## The Young's modulus of crystals of four elements and selection of a candidate with the target value

Which of 11 crystals of four elements has a Young's modulus of 63.9 GPa, within 3.0 GPa, was determined by calculating the Young's modulus of the candidates one by one with SevenNet-0 in SevenNet 0.13.0.

Values of the mean nearest-neighbour distance are available from earlier calculations for all candidates and are collected in the following table.

```
candidate	structure	mean nearest-neighbour distance (Å)
Ba2CoNiO5	P4/mmm	2.0773
AlGaCu2O4	P2/m	1.8974
ScInCu2O4	C2/m	1.9288
ZnHgTeS	R3m	2.5710
Zn4SiGeO8	I-4	1.7932
SrCaCo2O4	I4/mmm	2.1291
ScAlCu2O4	P312	1.8990
YAlInN3	Cm	2.0382
Al4BSb3As2	Cm	2.3885
GePbB2O6	R-3	1.5597
Mg4SiGeO8	P3m1	1.8227
```

Earlier results for crystals of four elements show that those with a larger mean nearest-neighbour distance mostly have a lower Young's modulus. This trend was used to guide the choice of candidates.

1. Initially, ScAlCu2O4 was calculated, and its Young's modulus was found to be 140.8 GPa.
2. A crystal with a larger mean nearest-neighbour distance was required, since the result was too high. For ZnHgTeS, with 2.5710 Å, the calculation yielded 24.4 GPa.
3. A straight line through the last two results put the target at a mean nearest-neighbour distance of about 2.3430 Å. Of the candidates left, Al4BSb3As2 came nearest, at 2.3885 Å, and gave 61.9 GPa.

This crystal is therefore the one that was sought, and the search was ended.